# Tuning the band gap of CuBSe2 (I-42d) by biaxial strain in the (001) plane

Using VASP with SOGGA11, the search determines the biaxial strain in the (001) plane at which the band gap of CuBSe2 (I-42d) equals 1.30 eV, within a tolerance of 0.02 eV. Calculations are limited to a fixed set of settings, namely -4.5, -3, -1.5 and 0 %.

At -1.5 %, the starting point, the result is 1.15 eV. As the result is too low and the direction of change is not yet known, the workflow tries -3 % next and obtains 1.31 eV. Since the result falls inside the tolerance, the search is complete after two runs.